### Biaxial strain in the (0001) plane as a means of setting the volume per atom of NiTe (NiAs type)

This page records a search for the biaxial strain in the (0001) plane that brings the volume per atom of NiTe (NiAs type) to 18.33 Å³ (tolerance 0.01 Å³), using PW91 as implemented in GPAW. Runs can be carried out at -1.5, -1, -0.5 and 0 % and at no other settings.

At -1.5 %, the initial calculation yields 18.23 Å³. So far the value is too low. It is known that stretching a crystal usually gives it more volume. The search therefore continues with -1 %, and the result is 18.32 Å³. This agrees with the target of 18.33 Å³ within the tolerance, and the search ends after two runs.